This search goes through 12 crystals that contain magnesium looking for an effective hole mass of 1.779 mₑ within 0.070 mₑ. The effective hole mass of each candidate comes from a separate mBJ calculation in VASP 6.6.1. The geometries going into these calculations come from a prior relaxation with r2SCAN. The table below lists the band gap of each candidate, taken from earlier calculations.

```
candidate    structure  band gap (eV)
MgCdHgSe3         P3m1          1.253
MgZnCdO3            Cm          2.506
CaMgNCl          I-4m2          2.598
Mg2Zn5CdO8          Pm          2.541
Mg4ZnCdO6           Pm          4.314
Y2Mg3As4         P-43m          1.849
MgScGaO4           R3m          5.337
MgHfCdGeO6          R3          5.050
Mg2Zn3Cd3O8         Pm          2.249
Mg2GeSnAs4         I-4          1.439
MgZnTe2             Cm          2.809
MgCdGePbO6          R3          1.627
```

In earlier results for crystals that contain magnesium, the effective hole mass was mostly larger where the band gap was larger. We use that to pick the next candidate. First up is MgZnCdO3. The calculation gives an effective hole mass of 1.258 mₑ. That is too low, so we move to a crystal with a larger band gap: Mg4ZnCdO6, at 4.314 eV. It gives 1.764 mₑ. So Mg4ZnCdO6 is the crystal we were looking for, with a value of 1.764 mₑ, found in two runs.